# Solution: a crystal among crystals of three elements with a set minimum direct gap

We search 14 crystals of three elements for a minimum direct gap of 2.172 eV, allowing 0.200 eV. The candidates are calculated one after another with revPBE, using GPAW 26.7.0. Before these calculations, the structures had been relaxed with PBEsol.

We already know the mean atomic mass of each candidate. The values are these:

| candidate | mean atomic mass (u) |
|---|---|
| Al3As2P (Cc) | 43.6 |
| TiSiO4 (P2) | 23.3 |
| MgZn2O3 (Imm2) | 33.8 |
| Pb3SeS2 (I4/mmm) | 127.4 |
| Li2Nb4O11 (C2/m) | 33.0 |
| CsNbF6 (R-3) | 42.5 |
| CsBrF6 (R-3) | 40.9 |
| In7As3P4 (Cm) | 82.3 |
| ScInN2 (P-4m2) | 46.9 |
| HfSiO4 (P2_1/c) | 45.1 |
| InAgO2 (R-3m) | 63.7 |
| Ru4Si3Ge (R3) | 70.1 |
| HfTi2O6 (I4/mmm) | 41.1 |
| Li2AgCl3 (Immm) | 38.0 |

For crystals of three elements, earlier results show that mean atomic mass and minimum direct gap mostly move in opposite directions: a higher mean atomic mass usually means a smaller minimum direct gap. The choice follows from this.

1. For the first candidate, Ru4Si3Ge, the calculation gives 0.281 eV.
2. Since the value is too low, we choose CsBrF6, whose mean atomic mass is lower, at 40.9 u. Its result is 4.071 eV.
3. A linear estimate based on the last two results points to a mean atomic mass of about 55.5 u. We take InAgO2, whose mean atomic mass of 63.7 u is closest among those left, and get 1.169 eV.
4. The linear estimate from the last two results is a mean atomic mass of about 55.8 u. Of the crystals left, ScInN2, at 46.9 u, is nearest, and it gives 2.098 eV.

No further crystals need to be checked, since this one is within the tolerance of the target.